### Choosing the biaxial strain in the (0001) plane that gives LiAlO2 (R-3m) a target strain normal to the plane

Problem: at which biaxial strain in the (0001) plane does the strain normal to the plane of LiAlO2 (R-3m) reach -0.20 %, within 0.02 %? We answer this with WC calculations in SIESTA 5.4.2. Calculations are available only at the following settings: -1, -0.5, +0.5 and +1 %.

At -0.5 %, the first result is 0.11 %. Recall that a crystal that is stretched in a plane usually gets thinner across it. The value so far being too high, the next run takes +1 %, and the result is -0.21 %. That value lies close enough to the target of -0.20 %, and the search stops after two runs. Between the runs, an interpolation puts exactly -0.20 % at roughly +0.953 %.